The aim is the biaxial strain in the (001) plane that brings the mean nearest-neighbour distance of Ba2ZrPbO6 (Fm-3m) to 2.2446 Å within 0.0020 Å. The calculations use PBE in Quantum ESPRESSO 7.5. Calculations are available only at -3, -2, -1 and 0 %.

The calculation at 0 %, the starting point, gives 2.2901 Å. It is known that stretching a crystal usually moves its atoms apart. As the result was too high, the search moved to −2 % and obtained 2.2597 Å.

From the last two runs, a linear estimate puts the target at about −3.0 %. The closest available setting is −3 %, which gives 2.2446 Å. This result lies within the tolerance, which ends the search after three runs.